## The biaxial strain in the (100) plane required for a prescribed in-plane stress in RuWMoO8 (Cm)

This search targets an in-plane stress of 5.1 GPa (within 0.5 GPa) for RuWMoO8 (Cm) by varying the biaxial strain in the (100) plane. All runs use MACE-MPA-0 in MACE 0.3.16. For this question I was limited to -1.5, -0.75, +0.75 and +1.5 %.

My first run, at -1.5 %, gives -5.6 GPa. At this point my result was too low. It is known that more stretching needs more tensile stress, so the next setting I chose was +0.75 %, and it yielded 2.7 GPa. A linear estimate from the last two points gives about +1.40 %. I therefore run at +1.5 %, the nearest available setting, and get 5.1 GPa. This matches the target of 5.1 GPa within the tolerance, so I stopped the search after three runs.